Pressure required for a given lattice parameter a of KHf2InO6 (P4/mmm)

This section determines the pressure for which the lattice parameter a of KHf2InO6 (P4/mmm) is 4.025 Å within 0.003 Å. All runs use PBEsol in Quantum ESPRESSO 7.5. Runs are available at 0, 2.5, 5 and 7.5 GPa and at no intermediate or further settings.

Starting at 7.5 GPa, the calculated value is 4.006 Å. So far the result is too low. From physics, pressure usually shortens the lattice parameters. Accordingly, 5 GPa was run next, and it gave 4.027 Å. The target is reached at 5 GPa, where the value is 4.027 Å.